## Determination of the strain along [001] under uniaxial stress at which WSi2 (I4/mmm) attains a specified mean nearest-neighbour distance

Calculations with r2SCAN in the unnamed code are used to establish the strain along [001] under uniaxial stress that gives WSi2 (I4/mmm) a mean nearest-neighbour distance of 2.6178 Å, to within 0.0020 Å. Runs are limited to the following settings: -1.5, 0, +1.5 and +3 %.

The first run, at 0 %, gives 2.5898 Å.
Because stretching a crystal usually moves its atoms apart, a value that is too low indicates on which side the search should continue. Accordingly, +3 % is tried next, and 2.6178 Å is obtained.
The result agrees with the target, 2.6178 Å, to within the tolerance. The search is therefore stopped.